Task: find the share of N replaced by P at which the lattice parameter a of BC2N (Pmm2) reaches 2.73 Å, within 0.02 Å. Calculations with PBEsol in VASP 6.6.1 answer this. Runs are possible only at 0, 33.3, 66.7 and 100 %.

Run 1 is at 0 %: 2.52 Å. The opening run at the end of the available range fell short of the target. With one side excluded, 33.3 % is tried next. It gives 2.64 Å. A straight line through the last two runs reaches the target near 58 %. The nearest available setting, 66.7 %, gives 2.74 Å. At 66.7 %, with 2.74 Å, the target of 2.73 Å is met. The search took three runs.